Calculations with PET-MAD-S 1.6 in UPET were used to determine the biaxial strain in the (100) plane at which the volume per atom of Y2TaNbO8 (P-4m2) reaches 14.60 Å³, within 0.01 Å³. No settings other than -1.5, -1, -0.5 and 0 % were considered in the calculations.

At −1.5 %, the first run yields 14.40 Å³.
The next run used −1 %, which gave 14.50 Å³. This setting was chosen on the side indicated by physics, since stretching a crystal usually gives it more volume and the preceding value was too low.
The target is estimated at about −0.50 % by a straight line through the two latest runs. The nearest setting that can be used is −0.5 %, and it gives 14.60 Å³.
The target 14.60 Å³ is thereby reached within the tolerance, and no further runs were made.

A complete record of the runs, arranged in the order in which they were made, is given in the table below.

<table>
<tr><th>strain (%)</th><th>volume per atom (Å³)</th></tr>
<tr><td>−1.5</td><td>14.40</td></tr>
<tr><td>−1</td><td>14.50</td></tr>
<tr><td>−0.5</td><td>14.60</td></tr>
</table>